The search covers 12 crystals of space group C2/m. Its aim is a mean nearest-neighbour distance of 2.5561 Å, within 0.0300 Å. Each step is one calculation with MACE-MPA-0 in MACE 0.3.16. The candidates and their known mean atomic masses are listed below.

| candidate | mean atomic mass (u) |
|---|---|
| CrMoB8 | 23.4 |
| Ir5Ru | 177.0 |
| ZrHfNb2O8 | 48.6 |
| YScAlN3 | 33.8 |
| Li2Mn2CoO8 | 23.9 |
| LuYSi2O7 | 39.3 |
| SrCa2Te3 | 91.8 |
| ZrHfTi2O8 | 41.1 |
| IrTe2 | 149.1 |
| CoRh | 80.9 |
| RhIr3 | 169.9 |
| Ca2LaTaO6 | 49.6 |

Earlier results for crystals of space group C2/m show a trend. Those with a higher mean atomic mass mostly have a larger mean nearest-neighbour distance. This guides the choice of candidate. The search starts with Li2Mn2CoO8. The result is 1.8766 Å. The target is higher. Hence SrCa2Te3 is tried, whose mean atomic mass is higher at 91.8 u. Its value is 3.2213 Å. The linear estimate from the last two results is a mean atomic mass of roughly 58.2 u. Ca2LaTaO6, with 49.6 u, is the closest of those left, and its result is 2.1180 Å. The last two results, joined by a straight line, suggest a mean atomic mass of about 66.4 u. Among those left, CoRh (80.9 u) is closest, and it gives 2.5664 Å. This crystal is the one that was looked for.